The question is at which pressure the lattice parameter a of KNbO3 (R3m) reaches 5.59 Å, within 0.01 Å. I answer it with PBEsol calculations in VASP 6.6.1. I can run the calculations at 0, 2, 4 and 6 GPa and at no other settings.

The first result, at 0 GPa, is 5.66 Å. The value so far is too high. Since pressure usually shortens the lattice parameters, I move to 4 GPa, which gives 5.61 Å. Going by a straight line through the last two points, the target lies at about 5.6 GPa. So I take 6 GPa, the nearest setting, which gives 5.59 Å. That is within the tolerance, and the search stops here.

I put all the runs described so far into the following table, in the order I made them.

| pressure (GPa) | a (Å) |
|---|---|
| 0 | 5.66 |
| 4 | 5.61 |
| 6 | 5.59 |